# Finding the pressure that gives TaCrS4 (P-6m2) a chosen lattice parameter c

The question here is at which pressure the lattice parameter c of TaCrS4 (P-6m2) reaches 11.9325 Å, within 0.0200 Å. I answered it with optB88-vdW calculations in SIESTA 5.4.2. Results can be computed for 0, 0.5, 1 and 2 GPa, but not for any other setting.

The first run, at 0 GPa, gives 12.1205 Å. So far the result is too high. Since pressure usually shortens the lattice parameters, the next setting should be 1 GPa. The run with 1 GPa gives 11.9396 Å. This result is within the tolerance of the target. The search ends here.